For Si2GeC (I-42d), the biaxial strain in the (001) plane giving a band gap of 0.45 eV (within 0.02 eV) is determined by r2SCAN calculations in GPAW. Results can be obtained for -1, 0, +1 and +2 %, but not for intermediate or other settings.

The first run, at 0 %, gives 0.76 eV. Too high, and the direction is not yet known. A probe at +1 % gives 0.60 eV.

A straight line through the last two runs reaches the target at about +1.9 %. The nearest available setting, +2 %, gives 0.45 eV. The result is within tolerance, which ends the search after three runs.